The search covers 10 crystals of space group R-3m that contain sulfur, with a minimum direct gap of 3.502 eV, within 0.100 eV, as the aim. One candidate at a time is calculated with r2SCAN in GPAW.

The following table gives, for each candidate, the formation energy obtained in earlier calculations.

| candidate | formation energy (eV/atom) |
|---|---|
| KYS2 | -2.23 |
| InAgS2 | -0.55 |
| KInS2 | -1.15 |
| NaTlS2 | -0.72 |
| TiSn3S8 | -0.72 |
| CsPt2S3 | -0.86 |
| CsLuS2 | -2.11 |
| ZrHfS4 | -1.51 |
| Pb2TeS | -0.57 |
| LaTlS2 | -1.76 |

In crystals of space group R-3m that contain sulfur, as earlier results show, the minimum direct gap mostly falls as the formation energy rises, being smaller where the formation energy is higher, and the choice follows this. The first candidate is CsPt2S3, with a minimum direct gap of 1.491 eV. The result is too low, which points to a lower formation energy. The next candidate is therefore CsLuS2, with a formation energy of -2.11 eV/atom, and it gives 3.151 eV. Since the result is too low, KYS2 is taken next, with its lower formation energy of -2.23 eV/atom. It gives 3.460 eV. This is the crystal in question, and no further candidates need be examined.